For Sc2Ge2O7 (C2/m), which biaxial strain in the (100) plane gives a strain normal to the plane of 0.8 %, within 0.2 %? Each run is an MS1 calculation in VASP. Runs can be made only at -1.5, -0.75, +0.75 and +1.5 %. Settings in between cannot be run.

A first calculation at +1.5 % yields -1.4 %.

Because a crystal that is stretched in a plane usually gets thinner across it and the current value is too low, the next setting to try is +0.75 %. This yields -0.6 %.

A straight line through the last two runs reaches the target at about -0.56 %. The nearest available setting is -0.75 %. It gives 0.7 %.

The target was 0.8 %. This result is within the tolerance, so the search ends.

The runs described so far are listed below in order.

\begin{tabular}{lr}
\hline
strain (\%) & normal strain (\%) \\
\hline
1.5 & -1.4 \\
0.75 & -0.6 \\
-0.75 & 0.7 \\
\hline
\end{tabular}